# Adjusting the pressure to obtain a given mean nearest-neighbour distance in Si3N4 (P6_3/m)

The aim here is to find the pressure that gives Si3N4 (P6_3/m) a mean nearest-neighbour distance of 1.7358 Å within 0.0009 Å. All calculations were done with PBE in VASP 6.6.1. Only 0, 2, 4 and 8 GPa can be used as settings.

The first run, at 0 GPa, gives 1.7443 Å. The value so far is too high. Since pressure usually brings the atoms closer together, I moved to 2 GPa, which gave 1.7396 Å. Drawing a straight line through the two most recent results puts the target at roughly 3.6 GPa. The nearest setting I can use is 4 GPa. It gives 1.7352 Å. This falls within the tolerance, which ends the search after three runs.